Finding the share of Se replaced by S at which RbBSe3 (P2_1/c) reaches a target effective hole mass

Question: at which share of Se replaced by S does the effective hole mass of RbBSe3 (P2_1/c) reach 1.37 mₑ, within 0.03 mₑ? Calculations with r2SCAN in VASP answer it. Runs are possible only at 0, 25, 58.3, 83.3 and 100 %.

A run at 58.3 % opens the search with 1.32 mₑ. The value lies below the target, and a single point gives no direction. We therefore try 0 % and get 1.20 mₑ. The last two runs, joined by a straight line, point to about 83 %. The next run, at 83.3 %, the nearest available setting, gives 1.47 mₑ. The target, 1.37 mₑ, falls between two neighbouring settings, 58.3 % and 83.3 %. Neither result lies within the tolerance, so no setting fits. 58.3 % comes nearest with 1.32 mₑ. By linear interpolation, the target corresponds to about 67 %.